### Picking one of the crystals that contain potassium to match an entropy at 298 K

Calculations with PET-OMAD-S in UPET 0.3.1, done one candidate at a time, were used to find which of 15 crystals that contain potassium has an entropy at 298 K of 42.6 J/(K·mol of atoms), within 0.6 J/(K·mol of atoms). Mean atomic mass is available for all candidates beforehand:

```
candidate             mean atomic mass (u)
KZnAs (P6_3/mmc)                     59.80
K2Se (antifluorite)                  52.39
KAuF4 (I4/mcm)                       52.01
KScO2 (R-3m)                         29.01
KZnSb (P6_3/mmc)                     75.41
K2O (antifluorite)                   31.40
K3As (P6_3/mmc)                      48.05
K4ZnAs2 (R-3m)                       53.09
KLaS2 (R-3m)                         60.53
K7NaSe4 (P-43m)                      51.05
KNaSe (half-Heusler)                 47.02
K4TeSe (P4/mmm)                      60.49
K2Li2SeS (Imma)                      33.85
K2PdC2 (P-3m1)                       41.73
K4Li4TeS3 (I4mm)                     33.99
```

Previous results for crystals that contain potassium say that a higher mean atomic mass mostly means a higher entropy at 298 K, at least within this group. The search relies on that.

K2Se first: 45.3 J/(K·mol of atoms).

Too high. Moving to a lower mean atomic mass, I ran K3As (mean atomic mass 48.05 u) and got 49.1 J/(K·mol of atoms).

K3As goes the wrong way relative to the trend. Mean atomic mass alone does not decide the outcome. Since the value is too high, a lower mean atomic mass is needed. K2Li2SeS, with 33.85 u, gives 32.1 J/(K·mol of atoms).

From a straight-line estimate the target should lie at a mean atomic mass of about 42.62 u. Next is K2PdC2 (41.73 u), giving 33.9 J/(K·mol of atoms).

Too low. Moving to a higher mean atomic mass, I ran KNaSe (mean atomic mass 47.02 u) and got 42.6 J/(K·mol of atoms).

That is close enough to 42.6 J/(K·mol of atoms) to be within the tolerance, so this crystal is the one sought.